The target is a maximum atomic spin moment of 3.2 μB, within 0.2 μB. The candidates are 13 crystals that contain phosphorus. They are calculated one after the other with PBE+U in VASP.

The table lists the volume per atom of each candidate from earlier calculations.

| candidate | structure | volume per atom (Å³) |
|---|---|---|
| Ti2NiP2O10 | P2_1/c | 11.9 |
| Eu3GaP3 | Cmce | 26.1 |
| Gd3Ag2P4 | Pnnm | 21.9 |
| GdCu2P2 | P4/nmm | 16.1 |
| VCr2P2O8 | P2_1/c | 12.5 |
| V3WP4O20 | P2 | 12.5 |
| RbCrPO4 | Pna2_1 | 16.3 |
| LiCoP2O7 | P1 | 10.6 |
| Na2FeP2O7 | P-42_1m | 13.7 |
| LiMnPO4 | Pnma | 11.2 |
| VCoP2O8 | P2_1/m | 12.0 |
| NaMnPO4 | Pnma | 12.3 |
| Mn3CuP4O16 | Pm | 12.6 |

Earlier results for crystals that contain phosphorus show that a larger volume per atom mostly goes with a larger maximum atomic spin moment. This guides the choice among these candidates.

Na2FeP2O7 is calculated first and gives 3.7 μB. Since the result is too high, the next choice is VCr2P2O8, with a smaller volume per atom of 12.5 Å³. The calculation gives 3.8 μB. With VCr2P2O8, the value went the wrong way. The volume per atom alone does not decide the outcome. We go on. Since the result is too high, the next choice is LiMnPO4, with a smaller volume per atom of 11.2 Å³. The calculation gives 4.7 μB. The result for LiMnPO4 moved away from the target, against the rule of thumb. So the volume per atom is not all that counts. The search continues. Since the result is too high, the next choice is LiCoP2O7, with a smaller volume per atom of 10.6 Å³. The calculation gives 3.2 μB. The result matches the target within the tolerance. The search ends with this crystal after four runs.